We ask at which strain along [111] under uniaxial stress the band gap of Si3As4 (P-43m) reaches 0.38 eV, within 0.01 eV. We answer this with WC calculations in FLEUR MaX-R8.1. Before computing these properties, we relaxed each structure with r2SCAN. Calculations are available only at -4.5, -3, -1.5 and 0 %.

At -1.5 %, the first calculation yields 0.31 eV. The first value is too low. To learn which way to move, we run at -3 %. This gives 0.26 eV. We draw a straight line through the last two results. It reaches the target at about +0.6 %. At 0 %, the nearest option, we obtain 0.37 eV. The target, 0.38 eV, is thus met within the tolerance. In total the search took three runs.

All runs are listed below in the order in which they were made.

| strain (%) | band gap (eV) |
|---|---|
| -1.5 | 0.31 |
| -3 | 0.26 |
| 0 | 0.37 |